Target for LaHfNO2 (Pmma): a lattice parameter a of 5.895 Å, within 0.003 Å. I change the pressure and calculate each setting with MACE-MPA-0+D3(BJ) in MACE. Runs are possible at 0, 2.5, 5 and 7.5 GPa and at no other setting.

Run 1 at 2.5 GPa: 5.869 Å.

The current value is too low, and pressure usually shortens the lattice parameters. That points me to 0 GPa, which came out at 5.893 Å.

Good enough: the result is within tolerance, and I made two runs in total.